With r2SCAN in VASP, the effective electron mass of 11 crystals of space group Cmc2_1 is calculated in turn to find one within 0.020 mₑ of 0.221 mₑ. Known values of minimum direct gap from earlier calculations:

\begin{tabular}{lr}
\hline
candidate & minimum direct gap (eV) \\
\hline
Li2S3 & 2.345 \\
Na2GeO3 & 4.014 \\
Mg3Zr2O7 & 4.950 \\
Ba2YInSe5 & 1.624 \\
Zn2CdS3 & 2.279 \\
MgCd2Se3 & 1.740 \\
Ga3As2P & 1.286 \\
Na2S3 & 1.661 \\
Zn2CdTe3 & 1.576 \\
Mg2CdSe2S & 2.723 \\
Li2SnO3 & 2.707 \\
\hline
\end{tabular}

Among crystals of space group Cmc2_1, a larger minimum direct gap mostly goes with a larger effective electron mass, according to earlier results. The search uses this.

For MgCd2Se3, the first candidate, the effective electron mass is 0.151 mₑ. Too low. Moving to a larger minimum direct gap, the next candidate is Zn2CdS3 (2.279 eV), which yields 0.185 mₑ. A linear estimate from the last two results points to a minimum direct gap of about 2.850 eV. The nearest remaining candidate is Mg2CdSe2S, at 2.723 eV, which gives 0.219 mₑ. This crystal is the one looked for, found after three runs.